**Identifying a crystal with a chosen density among crystals that contain gold**

Among 11 crystals that contain gold, the aim is a density of 11.26 g/cm³ (tolerance 0.30 g/cm³). Candidates are calculated one by one using EAM in LAMMPS 22 Jul 2025. Each candidate's mean atomic mass, known in advance, is given in the table.

```
candidate	structure	mean atomic mass (u)
AuPd	Fd-3m	151.7
Cu3Au	P-6m2	96.9
Al2Cu2Ag2Au3	P3m1	109.7
AuPdPt2	Pmm2	173.4
AgAu5	C2/m	182.1
Ag4Au	R-3m	125.7
Ni3Au	Pmmm	93.3
AlAu2	P6_3/mmc	140.3
Fe3CoAuPd	Amm2	88.3
Au5Mo	P-3m1	180.1
Cu3Au	P6_3/mmc	96.9
```

For crystals that contain gold, a higher density has mostly been found together with a higher mean atomic mass, and the selection relies on this. The search begins with Ni3Au. Its calculated density is 12.43 g/cm³. To lower the result, the search moves to a lower mean atomic mass with Fe3CoAuPd (88.3 u), which gives 11.27 g/cm³. This crystal meets the target of 11.26 g/cm³ within the tolerance, so the search stops here.